## Finding the thickness of a film with (11-20) faces that gives GaAlAs2 (R3m) a target ionisation energy

At what thickness of a film with (11-20) faces does the ionisation energy of GaAlAs2 (R3m) come to 5.517 eV, within 0.008 eV? To find out, we ran HSE06@PBE calculations in GPAW 26.7.0 at several settings. The crystal structures used here had been relaxed beforehand with PBEsol. Only the settings 4, 6, 8 and 10 Å are available for runs, so the search is limited to these.

The first run, at 10 Å, gives 5.493 eV. Since the extreme setting we began with gave a value that was too low, the search could only proceed in one direction. Running 8 Å next gave 5.518 eV. The result is within the tolerance, which completes the search after two runs.